# Data on point defects in crystals that contain sulfur: selection by change in volume per atom

Sought: a crystal among 13 point defects in crystals that contain sulfur whose change in volume per atom is 5.8 %, within 0.2 %. The change in volume per atom is obtained with PBE+D3(BJ) in VASP 6.6.1, for one candidate at a time.

Listed below, for each candidate, is the distance to the site's neighbours as obtained in earlier calculations.

| candidate | crystal structure | defect | mean distance to neighbours (Å) |
|---|---|---|---|
| GaIn3Se3S | P3m1 | Sb-doped, cell of 32 atoms | 2.83 |
| Sn2TeSeS2 | P3m1 | Br-doped, −2% biaxial strain in the (0001) plane, cell of 24 atoms | 2.93 |
| TaSbSe2S2 | P-6m2 | 25% I | 3.24 |
| CuH2SO5 | P-1 | 5% N | 1.58 |
| Mo2Se3S | P3m1 | 12.5% In, −0.75% biaxial strain in the (0001) plane | 2.71 |
| Hf2Sn2Se5S3 | Pm | Cl-doped, cell of 24 atoms | 2.75 |
| PtSnS4 | P2/m | 12.5% As, −2.25% biaxial strain in the (001) plane | 2.65 |
| Hf2TiS6 | C2/m | I-doped, cell of 27 atoms | 2.88 |
| Sc2CuSeS3 | P-6m2 | Sb-doped, cell of 28 atoms | 2.89 |
| NbW3Se4S4 | P3m1 | 25% P | 2.45 |
| MoTeS | Cm | Sc-doped, cell of 27 atoms | 2.76 |
| ZrHfTeS3 | P3m1 | Nb-doped, cell of 24 atoms | 2.51 |
| PtSn2Se4S2 | Cm | Cl-doped, cell of 27 atoms | 2.68 |

In the earlier results for point defects in crystals that contain sulfur, the change in volume per atom was mostly larger for crystals whose distance to the site's neighbours is larger. This trend guided the order in which candidates were examined.

The calculation for the first candidate, CuH2SO5 with 5% N, yields -0.2 %.

With the result too low, Mo2Se3S with 12.5% In is taken next, as its distance to the site's neighbours of 2.71 Å is larger. It gives 1.7 %.

A crystal with a larger distance to the site's neighbours is required, as the last value is too low. Br-doped Sn2TeSeS2, whose distance to the site's neighbours is 2.93 Å, yields -0.1 %.

Contrary to the rule of thumb, Br-doped Sn2TeSeS2 lies further from the target. The distance to the site's neighbours alone therefore does not decide the result, and the search goes on. With the result too low, TaSbSe2S2 with 25% I is taken next, as its distance to the site's neighbours of 3.24 Å is larger. It gives 5.7 %.

The target of 5.8 % is matched within the tolerance by this crystal, and the search was closed after four runs.